Task: find the strain along [100] under uniaxial stress at which RuWN (P4/nmm) has a transverse strain of 0.746 % ± 0.070 %, using r2SCAN in the unnamed plane-wave code. Only -2.4, -1.2, +1.2 and +2.4 % are available as settings for the runs.

We start at +2.4 % and obtain -0.718 %. The current result is too low. Because a crystal that is stretched in one direction usually shrinks across it, the step goes to +1.2 %. It gives -0.360 %.

A straight line through the last two results points to roughly -2.5 %. We take -2.4 %, the nearest setting available, and get 0.758 %. The result is close enough to 0.746 %, and the search ends here.